Target: an ionisation energy of 5.30 eV within 0.10 eV, among 9 films with (001) faces. Each candidate was calculated individually with PBE using GPAW. All crystal structures were relaxed beforehand with LDA. For each candidate, the band gap is available from earlier calculations and is given in the following table.

```
candidate      crystal structure                    film  band gap (eV)
SiO2(001)               P4_12_12                   8.5 Å            3.9
Ta2O5(001)                  C2/m                  13.8 Å            2.2
ZrHfO4(001)               P2_1/c                  10.7 Å            3.6
ZnSnO3(001)                 C2/m                   5.8 Å            2.0
PbS(001)               rock salt                  11.7 Å            1.2
TiO2(001)               P4_2/mnm                   4.4 Å            1.4
FeS2(001)                      –   8 Å, S at the surface            0.5
Fe3Se2S4(001)                  –  8 Å, Se at the surface            0.4
MgO(001)               rock salt                  10.4 Å            3.7
```

Within films with (001) faces, earlier results link a larger band gap to a higher ionisation energy in most cases. The candidates were chosen on this basis. For SiO2(001), the first candidate, the calculated ionisation energy is 7.88 eV. The value lies above the target. PbS(001), whose band gap is smaller at 1.2 eV, was calculated next and gives 4.21 eV. Linear estimate: a band gap of about 2.0 eV. Nearest remaining candidate: ZnSnO3(001), with 2.0 eV. Result: 7.58 eV. A straight line through the last two points reaches the target at a band gap of about 1.5 eV. Among the candidates not yet calculated, TiO2(001) (1.4 eV) is closest and yields 5.26 eV. This crystal meets the criterion, and the search stops here.